To find which of 15 crystals that contain tantalum has a Debye temperature of 468 K within 10 K, candidates are calculated singly with MACE-MPA-0 in MACE.

Earlier calculations provide the volume per atom of all candidates. They are listed here.

| candidate | volume per atom (Å³) |
|---|---|
| Ca2ScTaO6 (Pmm2) | 13.61 |
| ZrHf6TaN8 (Fmm2) | 11.57 |
| Zr2Ta5NbSi4 (Cmm2) | 16.89 |
| Ta2WMoP4 (Pmm2) | 14.76 |
| HfTaC2 (P4/mmm) | 11.79 |
| NaLiTa2S6 (Cmmm) | 20.84 |
| TaPO (P2_1/c) | 14.40 |
| Li2TaBiN4 (C2/m) | 11.93 |
| La2TaNbO8 (C2) | 14.20 |
| TaCoSi2Ge2 (R3m) | 15.52 |
| TaMo3N4 (P-6m2) | 10.29 |
| TaMo3N4 (P-3m1) | 10.20 |
| TaNiO4 (Cmmm) | 11.52 |
| TiTaAl3Co3 (R-3m) | 13.55 |
| Ta4Nb2O15 (Cm) | 13.37 |

Earlier results for crystals that contain tantalum show that those with a larger volume per atom mostly have a lower Debye temperature. This trend guided the choice of candidates.

TaMo3N4 (P-6m2) comes first and gives a Debye temperature of 632 K.

The result exceeds the target. TaPO, whose volume per atom is larger at 14.40 Å³, follows and gives 285 K.

A linear estimate from the last two results gives a volume per atom of about 12.23 Å³. Of the remaining candidates, Li2TaBiN4 (11.93 Å³) is closest. It yields 380 K.

With the value too low, the next candidate is TaNiO4, with a smaller volume per atom (11.52 Å³). It yields 469 K.

This is the crystal that was looked for, and the search ends.